Which of these 14 films that contain oxygen has an ionisation energy of 6.864 eV, within 0.100 eV? We calculate the ionisation energy for one candidate at a time, using PBE in VASP.

From earlier calculations we already know the mean nearest-neighbour distance of each candidate. Here they are:

\begin{tabular}{lrrr}
\hline
candidate & crystal structure & film & mean nearest-neighbour distance (Å) \\
\hline
ZrHfTi2O8(100) & I-4m2 & 6.8 Å & 1.8691 \\
Li4WO4(101) & I4/m & 8.8 Å & 1.8895 \\
AlNO4(100) & I-4 & 4.6 Å & 1.4146 \\
Zn3SO2(110) & Cmc2\_1 & 5.2 Å & 1.9933 \\
BeO(100) & P4\_2/mnm & 9.3 Å & 1.5829 \\
CeO2(001) & I4\_1/amd & 5.9 Å & 2.2205 \\
BaWO4(001) & I4\_1/a & 6.5 Å & 1.9582 \\
KGdSeO(11-20) & R3m & 5.8 Å & 2.4746 \\
MgO(10-10) & P6\_3/mmc & 12.2 Å & 2.0082 \\
ZnO(100) & P4\_2/mnm & 8.4 Å & 1.9177 \\
Mg3Si3Se2O7(001) & – & 7 Å, Se at the surface & 1.8891 \\
LuNbO4(001) & P2/c & 5.2 Å & 1.9235 \\
NaNO2(010) & Imm2 & 5.5 Å & 1.5363 \\
Na4IrO4(001) & I4/m & 7.1 Å & 2.0966 \\
\hline
\end{tabular}

Earlier results tell us something useful about films that contain oxygen: when the mean nearest-neighbour distance is larger, the ionisation energy is mostly lower. This guides which candidate we pick.

1. We start with ZnO(100). Its ionisation energy comes out as 5.628 eV.
2. Since the result is too low, the next candidate should have a smaller mean nearest-neighbour distance. We take BeO(100) (1.5829 Å) and get 6.870 eV.

We have found our crystal, so the search is finished.